The question is which pressure brings the mean nearest-neighbour distance of MgZn2O3 (P6_3mc) to 1.94 Å, within 0.01 Å. Calculations with PET-OMat-S in UPET 0.3.1 answer it. Runs are possible only at 0, 3, 6 and 12 GPa.

At 0 GPa, the first result is 2.00 Å.

So far the result is too high. Since pressure usually brings the atoms closer together, the next setting is 3 GPa. It gave 1.98 Å.

Right direction, too small a step. The next setting is 6 GPa. It yields 1.97 Å.

Fitting a straight line to the last two points puts the target at about 15.0 GPa. The run at 12 GPa, the nearest option, gives 1.94 Å.

This is within the tolerance. The search ends.